### Reaching a target Fermi velocity in GaAuTeSe (R3m) through the biaxial strain in the (0001) plane

The task is to find the biaxial strain in the (0001) plane that gives GaAuTeSe (R3m) a Fermi velocity of 3.742 ×10⁵ m/s within 0.020 ×10⁵ m/s. Each run is a PBEsol calculation in VASP 6.6.1. Only -0.5, 0, +0.5 and +1 % are available as settings for the runs.

The first run is at 0 % and gives 3.982 ×10⁵ m/s. That is too high, and one run does not show which way to go, so the second run is at +0.5 %. It gives 3.852 ×10⁵ m/s. The straight line through the two most recent points crosses the target at about +0.92 %. Running at +1 %, the nearest option, gives 3.738 ×10⁵ m/s. That meets the target within the tolerance, and the search ends there.